### The volume per atom of Ba3AlAs3 (Cmce) as a function of biaxial strain in the (001) plane

The aim here is to find the biaxial strain in the (001) plane at which the volume per atom of Ba3AlAs3 (Cmce) reaches 31.9 Å³, within 0.1 Å³. The calculations use PET-OMAD-S+D3(BJ) in UPET 0.3.1. Calculations were possible only at 0, +1.5, +3 and +4.5 %.

Starting with +4.5 %, we get 32.6 Å³. The value so far is too high. Since stretching a crystal usually gives it more volume, the next setting should lie on the side that corrects this, so we try +1.5 %, which gives 31.2 Å³. From the last two runs, a linear estimate gives about +3.0 %. We take the nearest available setting, +3 %, and obtain 31.9 Å³. Since the result now agrees with the target within the tolerance, no further runs are needed.

All of the runs described above are gathered in the table that follows, in the order they were made.

| strain (%) | volume per atom (Å³) |
|---|---|
| 4.5 | 32.6 |
| 1.5 | 31.2 |
| 3 | 31.9 |